### Formation energy among crystals that contain cobalt

Goal: among 10 crystals that contain cobalt, find one with a formation energy of −0.2488 eV/atom, within 0.0300 eV/atom. Formation energy is calculated one candidate at a time with PBE in VASP 6.6.1.

For each candidate, mean nearest-neighbour distance is already known from earlier calculations:

| candidate | structure | mean nearest-neighbour distance (Å) |
|---|---|---|
| CoPd3Si8 | Cmmm | 2.396 |
| CoNi2Ru | F-43m | 2.495 |
| MnFe2CoNi8 | Pmm2 | 2.487 |
| CoNiP2 | Pmma | 2.298 |
| NbCo2ReP2 | Pmn2_1 | 2.267 |
| FeCo3 | P-3m1 | 2.469 |
| TiCo2Pd | P4mm | 2.531 |
| CoCuPt | P3m1 | 2.570 |
| HfCoNiSi2 | I-4m2 | 2.382 |
| ZrCoSi2 | Pmn2_1 | 2.439 |

Earlier results on crystals that contain cobalt show a trend: where mean nearest-neighbour distance is larger, formation energy is mostly higher. Candidates are chosen with this in mind.

Starting point NbCo2ReP2, result −0.6343 eV/atom.

This lies below the target. A crystal with a larger mean nearest-neighbour distance is tried next: HfCoNiSi2, at 2.382 Å. The result is −0.7391 eV/atom.

The result for HfCoNiSi2 moved away from the target, against the rule of thumb. Mean nearest-neighbour distance is not all that counts. Result too low. Next candidate TiCo2Pd, mean nearest-neighbour distance 2.531 Å, larger than before. Result −0.1673 eV/atom.

Linear estimate: mean nearest-neighbour distance near 2.510 Å. CoNi2Ru, at 2.495 Å, is nearest among those left and gives 0.2234 eV/atom.

CoNi2Ru goes the wrong way. Mean nearest-neighbour distance alone does not decide the outcome. Result too high. Next candidate CoPd3Si8, mean nearest-neighbour distance 2.396 Å, smaller than before. Result −0.2664 eV/atom.

Target met. This crystal ends the search after five runs.